At which strain along [110] under uniaxial stress does the transverse strain of RbZn4As3 (P4/mmm) come to −0.254 %, within 0.060 %? I settle this with PBEsol calculations in GPAW 26.7.0. The set of settings I can compute is fixed to -1.6, -0.8, +0.8 and +1.6 %, and no other setting can be checked.

At −0.8 %, the first calculation yields 0.306 %.
The result so far is too high. Since a crystal that is stretched in one direction usually shrinks across it, I move to +0.8 %, which gives −0.295 %.
That meets the target of −0.254 % within the tolerance, and the search ends after two runs.